We ask at which pressure the lattice parameter c of H4C4NO (C2/c) reaches 7.4616 Å, within 0.0100 Å, and answer this with HSE06+D3(BJ) calculations in the unnamed code. Runs are available at 0, 1.5, 3 and 4.5 GPa and at no other settings.

Beginning at 0 GPa, we find 7.6019 Å. The value so far is too high. Since pressure usually shortens the lattice parameters, the next run moved to 3 GPa, which gave 7.4334 Å.

The results at 0 GPa and 3 GPa lie on either side of the target, so 1.5 GPa, which lies between them, is the next setting to try. It gives 7.4863 Å. None of the settings gives a result within the tolerance. The target, 7.4616 Å, falls between the results for 1.5 GPa and 3 GPa, which sit next to each other in the list. Of these, 1.5 GPa comes closer, with 7.4863 Å, while a straight-line estimate between the two gives about 2.2 GPa.